Calculations with PBEsol in GPAW were used to determine at which pressure the density of KCrF3 (cubic perovskite) comes to 3.81 g/cm³, within 0.02 g/cm³. Runs are available at 0, 2, 4, 6 and 8 GPa and at no other settings, which means the setting in question can only be one of these.

At 0 GPa, the first value obtained is 3.51 g/cm³.

It is known that pressure raises the density. With the current value too low, this pointed the search toward 4 GPa, and the run there gave 3.67 g/cm³.

A straight line through the last two runs reaches the target at about 7.5 GPa, so the nearest available setting, 8 GPa, is taken next and gives 3.82 g/cm³.

This satisfies the tolerance, and the search is complete.